For CuI (wurtzite), we look for the pressure at which the density comes to 5.93 g/cm³, within 0.05 g/cm³. Each run is a calculation with PBEsol in the unnamed plane-wave code. Calculations are available only at the following settings: -2, -1, 0, 0.7, 1.5, 3, 5, 7.5 and 10 GPa.

The first run, at 0 GPa, gives 6.04 g/cm³. The value so far is too high. Since pressure raises the density, the next setting should lie on the side this indicates, so we try -2 GPa. It gives 5.77 g/cm³. If we draw a straight line through the last two results, it meets the target near -0.81 GPa. We run at -1 GPa, the closest setting available, and obtain 5.91 g/cm³. This lies close enough to the target, and we stop here.